Tuning the minimum direct gap of In2CdSe4 (P-42m) by shear strain between [110] and [001]

We determine the shear strain between [110] and [001] for which the minimum direct gap of In2CdSe4 (P-42m) comes to 0.666 eV, within 0.009 eV, by a sequence of calculations with LDA in FLEUR MaX-R8.1. The geometries on which these values rest were obtained by relaxation with PBEsol. At settings other than 0, +2.25, +4.5 and +6.75 %, no runs could be done.

Starting at 0 %, one obtains 0.772 eV. The value from the first run is too high, and that run used the extreme setting. Accordingly, the search continues on the one remaining side with +2.25 %, which gives 0.730 eV. The last step went in the right direction but not far enough. The next run is at +6.75 %, further along, and gives 0.590 eV. By a linear estimate based on the last two runs, the target lies at about +4.3 %. The next run is therefore at +4.5 %, with the result 0.663 eV. The deviation from the target is now within the tolerance, and the search is concluded.